# Search among crystals of space group P-4m2 for a specified bulk modulus

To find which of 13 crystals of space group P-4m2 has a bulk modulus of 261 GPa within 3 GPa, calculations with AM05 in SIESTA were carried out candidate by candidate. For each candidate, the mean nearest-neighbour distance is known from previous calculations and is shown in the table below.

```
candidate	mean nearest-neighbour distance (Å)
YGaN2	2.0770
Si3Sn	2.4445
In2SbP	2.6644
Al2SbP	2.4864
Hg2TeSe	2.7026
Rb3K3Ag2O2	2.9303
GaBN2	1.7076
Be2TeS	2.2141
Mg2SeS	2.5109
GaInSb2	2.7273
GaAlSb2	2.6702
In2PN	2.3149
GaInAs2	2.5336
```

In the search, use was made of the tendency, seen in earlier results for crystals of space group P-4m2, of a larger mean nearest-neighbour distance to go mostly with a lower bulk modulus. First, Si3Sn was calculated, yielding a bulk modulus of 74 GPa. As the value fell short of the target, GaBN2, whose mean nearest-neighbour distance is smaller at 1.7076 Å, was calculated next and gave 261 GPa. This crystal is thus the one that was looked for, and no further candidates were calculated.